The goal is a gap between filled and empty levels of 1.187 eV, within 0.100 eV, found among 13 nickel-doped crystals. The gap between filled and empty levels of each candidate is calculated in turn with HSE06 in the unnamed plane-wave code. Here is the change in volume per atom of each candidate, from earlier calculations.

| candidate | crystal structure | defect | change in volume (%) |
|---|---|---|---|
| PbS | rock salt | Ni-doped, cell of 32 atoms | −0.34 |
| SiN2 | Pa-3 | Ni-doped, cell of 48 atoms | 0.25 |
| Cu2ZnSnS4 | I-4 | Ni-doped, cell of 32 atoms | −0.75 |
| La3Au3Bi4 | I-43d | Ni-doped, cell of 40 atoms | −0.93 |
| AlN | zinc blende | Ni-doped, cell of 54 atoms | 0.21 |
| PbSe | rock salt | Ni-doped, cell of 32 atoms | −0.43 |
| LiTaO3 | R3c | Ni-doped, cell of 40 atoms | −1.85 |
| CdSiP2 | I-42d | Ni-doped, cell of 40 atoms | −2.25 |
| SnS | Pnma | Ni-doped, cell of 32 atoms | −0.10 |
| PbTe | rock salt | Ni-doped, cell of 32 atoms | −1.04 |
| Ga2O3 | C2/m | Ni-doped, cell of 30 atoms | −0.10 |
| BN | wurtzite | Ni-doped, cell of 72 atoms | 2.08 |
| Si | Cmcm | Ni-doped, cell of 36 atoms | −1.01 |

We can use a trend seen before in nickel-doped crystals: a larger change in volume per atom mostly comes with a larger gap between filled and empty levels. It points to the next candidate.

The first candidate is Ni-doped La3Au3Bi4. Its gap between filled and empty levels comes out at 0.000 eV.

That is below the target. A crystal with a larger change in volume per atom should help, so Ni-doped AlN (0.21 %) is next, giving 2.686 eV.

Drawing a straight line through the last two results, the target should lie near a change in volume per atom of −0.43 %. The closest remaining candidate is Ni-doped PbSe (−0.43 %), which gave 0.849 eV.

The linear estimate is a change in volume per atom of about −0.31 %. Ni-doped PbS, whose change in volume per atom is −0.34 %, comes nearest and gives 0.966 eV.

The value falls short, so we pick Ni-doped SnS, with a larger change in volume per atom of −0.10 %. Its result is 1.190 eV.

That fits the target of 1.187 eV. The crystal is found after five runs.